The task is to find, among 8 crystals of space group I4_1/amd that contain nitrogen, a crystal with a density of 10.3 g/cm³ within 0.2 g/cm³. We use r2SCAN in the unnamed code and treat the candidates one by one.

Before any calculation, we have the mean atomic mass of every candidate, as follows.

\begin{tabular}{lr}
\hline
candidate & mean atomic mass (u) \\
\hline
HfCuN2 & 67.51 \\
MgHfN2 & 57.70 \\
TiTaN2 & 64.21 \\
TiNbN2 & 42.20 \\
CaHfN2 & 61.65 \\
Ti2N & 36.58 \\
HfCdN2 & 79.73 \\
Sc2N & 34.64 \\
\hline
\end{tabular}

The choice of candidates draws on earlier results for crystals of space group I4_1/amd that contain nitrogen: within this group, a higher density mostly accompanies a higher mean atomic mass. We begin with Ti2N, which gives 4.8 g/cm³. The value lies below the target. We therefore choose HfCuN2, with a higher mean atomic mass of 67.51 u, and obtain 9.8 g/cm³. This result is too low, so we turn to a crystal with a higher mean atomic mass: HfCdN2, whose mean atomic mass is 79.73 u. It gives 10.4 g/cm³. This crystal matches the target 10.3 g/cm³ and ends the search after three runs.